We look for the biaxial strain in the (0001) plane that brings the volume per atom of Al7Sb2As2P3 (R3m) to 23.0 Å³, with a tolerance of 0.1 Å³. Each run uses PBEsol in VASP. Only the settings -4.5, -3, -1.5 and 0 % are available for runs.

Run one uses 0 % and returns 23.5 Å³. The current value is too high. From physics we know that stretching a crystal usually gives it more volume, so -3 % is the sensible next choice. It yields 22.5 Å³.

A straight line through the last two runs reaches the target at about -1.5 %. The nearest available setting is -1.5 %, which gives 23.0 Å³. That meets the target within the tolerance. The search ends here, after three runs.

For reference, the table below repeats each run from this section in the order in which it was performed.

```
strain (%),volume per atom (Å³)
0,23.5
-3,22.5
-1.5,23.0
```